Problem: 10 crystals of space group Amm2 that contain tungsten are candidates for a Young's modulus of 325 GPa, within 8 GPa. We calculate them one by one with PET-OMat-S in UPET. From earlier calculations, the candidates have the following values of formation energy.

```
candidate   formation energy (eV/atom)
VW2N3                           -0.589
TiW2CN2                         -0.519
TaWMo2N4                        -0.579
W2Si3Ge                         -0.205
TiTaCo12W2                      -0.168
Ti3VW2N6                        -1.101
Co3Ni3W2                        -0.072
Ni5IrWMo                        -0.101
TaCo4Ir2W                       -0.291
TaNb2WMo                        -0.081
```

Use the trend found earlier for crystals of space group Amm2 that contain tungsten: a higher formation energy mostly means a lower Young's modulus.

We start with TaNb2WMo: 157 GPa. Since the value is too low, VW2N3 follows, its formation energy being lower at -0.589 eV/atom. It yields 453 GPa. The last two results, on a straight line, meet the target at a formation energy of about -0.369 eV/atom. Nearest among those left: TaCo4Ir2W, -0.291 eV/atom, giving 365 GPa. A linear estimate places the target at about -0.156 eV/atom in formation energy. Of the remaining crystals, TiTaCo12W2 (-0.168 eV/atom) is nearest. Result: 320 GPa. This is the crystal sought, found after four runs.